Question: at which biaxial strain in the (001) plane does the minimum direct gap of LaAlO3 (I4/mcm) reach 3.863 eV, within 0.010 eV? Answered with PBE calculations in VASP. Calculations can be done at 0, +1, +2 and +3 % only.

Starting at 0 %, the result is 3.677 eV. First run at an extreme setting: the value is too low. All remaining settings lie on one side of it. Next is +2 %, with a result of 3.865 eV. That lies close enough to the target of 3.863 eV, and the search stops here after two runs.